**Finding the strain along [0001] under uniaxial stress that gives TaAl5 (R-3c) the wanted mean nearest-neighbour distance**

At what strain along [0001] under uniaxial stress does the mean nearest-neighbour distance of TaAl5 (R-3c) come to 2.7726 Å, within 0.0020 Å? This is settled by calculations with UPET using PET-OMat-S. In practice this question can only be addressed at 0, +0.75, +1.5 and +2.25 %, since these are the only settings at which runs are possible.

The first run, at +2.25 %, gives 2.7959 Å. The result so far was too high, and since stretching a crystal usually moves its atoms apart, the next run used +0.75 %, which gave 2.7774 Å.

The last step went in the right direction but not far enough, so the next run is made further on, at 0 %, giving 2.7695 Å. No available setting satisfies the target of 2.7726 Å. The results for the adjacent settings 0 % and +0.75 % lie on either side of it without coming within the tolerance, and the nearer of them, 0 %, gives 2.7695 Å. Interpolating linearly between the two suggests that the target would be reached at about +0.29 %.